At which shear strain between [0001] and [11-20] does the minimum direct gap of Al4C3 (R-3m) reach 2.075 eV, within 0.004 eV? Calculations with LDA in CP2K answer this question. Calculations can only be run at 0, +1.8, +3.6 and +5.4 %.

The first run, at 0 %, gives 2.105 eV. Because the opening run already used the outermost setting and came out too high, the search could move in one direction only. The next run used +3.6 %, with the result 2.043 eV. According to a straight line through the last two runs, about +1.7 % should meet the target. The run at +1.8 %, the closest setting, gives 2.073 eV. That is close enough to 2.075 eV, so the search stops after three runs.